Which of 12 crystals that contain aluminium has a band gap of 2.049 eV, within 0.080 eV? We calculated the band gap for one candidate at a time with GFN1-xTB in tblite.

From earlier calculations, the candidates have the following volumes per atom:

```
candidate  structure  volume per atom (Å³)
AlB5P2N4        P3m1                 10.66
AlB3As2N2        R3m                 11.02
AlB4P2N3          Cm                 12.85
AlB3P2N2          Cm                 10.49
AlB5As6           Pm                 14.39
AlB4N5           R3m                  6.93
AlB7N8         P-6m2                 10.27
AlB5As6         Amm2                 18.14
AlB5N6            Cm                  6.77
AlB7P8          Pmm2                 17.08
AlB3P2N2        Imm2                 13.25
AlB3As2P2       Pmm2                 17.43
```

For crystals that contain aluminium, earlier results show that a larger volume per atom mostly goes with a smaller band gap. The choice of candidate follows this.

1. Starting with AlB4P2N3, we obtain 0.920 eV.
2. The result is below the target, so we moved to AlB7N8, whose volume per atom is smaller at 10.27 Å³. It gives 2.026 eV.

This meets the target of 2.049 eV, so it is the crystal in question.